Setting the density of TaNbO4 (Pmmm) through the pressure

Using PBEsol in VASP, I looked for the pressure that brings the density of TaNbO4 (Pmmm) to 8.27 g/cm³, to within 0.01 g/cm³. I should say that runs are possible at 0, 3, 6 and 9 GPa and at nothing in between.

The first run was at 0 GPa, with a result of 8.01 g/cm³. The value so far is too low. Since pressure raises the density, the next setting belongs on the side that corrects this, so I tried 6 GPa, which gives 8.19 g/cm³.

A linear estimate from the last two runs gives about 8.7 GPa. The next run was therefore at 9 GPa, the nearest available setting, with a result of 8.27 g/cm³. That meets the target within the tolerance, so there was no need to go further. In all, the search used three runs.